We look for the strain along [100] under uniaxial stress that brings the transverse strain of Fe2Co6NiSi3 (I4/mmm) to 0.412 %, with a tolerance of 0.080 %. Each run uses MACE-MPA-0 in MACE. Only the settings -2, -1, +1 and +2 % are available for runs.

The search begins at +2 %, which gives -0.654 %. The current value is too low. From physics we know that a crystal that is stretched in one direction usually shrinks across it, so -1 % is the sensible next choice. It yields 0.402 %. The value is within the tolerance, and the search ends after two runs.